Calculations with PBE in VASP were used to determine the strain along [0001] under uniaxial stress at which the volume per atom of Ba2LaTaO6 (R-3) reaches 16.580 Å³, within 0.008 Å³. No settings other than -2.25, -1.5, -0.75 and 0 % were considered in the calculations.

The first run, at −2.25 %, gives 16.408 Å³. The next run used −0.75 %, which gave 16.522 Å³. This setting was chosen on the side indicated by physics, since stretching a crystal usually gives it more volume and the preceding value was too low. By a linear estimate from the last two runs, the target lies at about +0.01 %. The run is made at the nearest available setting, 0 %, and gives 16.577 Å³. This value lies within the tolerance, so the search was concluded after three runs.